At which thickness of a film with (100) faces does the band gap of SiO2 (rutile) come to 4.492 eV, within 0.008 eV? I settle this with PBE calculations in GPAW 26.7.0 with local orbitals. The protocol allows runs at 6.3, 10.6, 14.8 and 19 Å and at no other settings.

I start at 14.8 Å. The result is 4.446 eV.

The value is too low, but I do not yet know the direction. At 19 Å, I obtain 4.337 eV.

Since the last step moved away from the target, I turn to 10.6 Å. The result is 4.454 eV.

The value moved toward the target without reaching it, so I continue to 6.3 Å. It gives 4.489 eV.

That meets the target of 4.492 eV within the tolerance, and the search ends after four runs.